# Selection of a crystal by volume per atom from crystals that contain magnesium

Which of 8 crystals that contain magnesium has a volume per atom of 34.90 Å³, within 0.50 Å³? We calculated the volume per atom with HSE06 in VASP 6.6.1, one candidate at a time. The following table gives the known mean atomic mass of each candidate.

```
candidate	structure	mean atomic mass (u)
Mg4GaInAg2S8	Amm2	47.1
MgCd2Te3	P3m1	105.3
MgC2	P4_2/mnm	16.1
MgCuAgSiSe4	I-4	67.5
Mg3ZnTeSe2S	Amm2	57.0
SrMg2AsP	P3m1	48.4
MgSnAsP	I2_12_12_1	62.2
MgAlNO	Pmc2_1	20.3
```

Among crystals that contain magnesium, a higher mean atomic mass has mostly been found together with a larger volume per atom in earlier results, and the selection of candidates was guided accordingly. We began with MgCuAgSiSe4, for which the volume per atom is 23.67 Å³. The value lies below the target. The next candidate, MgCd2Te3, has a higher mean atomic mass of 105.3 u and gives 34.77 Å³. As this value matches the target within the tolerance, the search ends with this crystal, after two runs in total.